### Search among crystals of space group P4mm that contain silver for a chosen bulk modulus

The question here is which of 9 crystals of space group P4mm that contain silver has a bulk modulus of 138.21 GPa, within 4.00 GPa. The bulk modulus was calculated with PET-MAD-S 1.6 in UPET 0.3.1, for one candidate at a time.

The table below gives the formation energy for each candidate, as obtained in earlier calculations.

| candidate | formation energy (eV/atom) |
|---|---|
| Cu3Ag3Au2 | −0.001 |
| Sc2CuAg | −0.168 |
| AgAu3PtIr | 0.122 |
| Nb2CuAg | 0.162 |
| Ag3Au2Pd3 | −0.073 |
| Na2Ag2TeSe | −0.700 |
| Zn3Ag3Au2 | −0.113 |
| Ag4SbAs | 0.146 |
| K2Ag2TeSe | −0.782 |

Among crystals of space group P4mm that contain silver, a higher formation energy mostly goes with a higher bulk modulus, according to earlier results. This guides which candidate to try next. We started with Ag4SbAs, which gives 72.27 GPa. Since the result is too low, we moved to a higher formation energy and calculated Nb2CuAg (0.162 eV/atom), obtaining 139.98 GPa. This crystal satisfies the target of 138.21 GPa, which ends the search.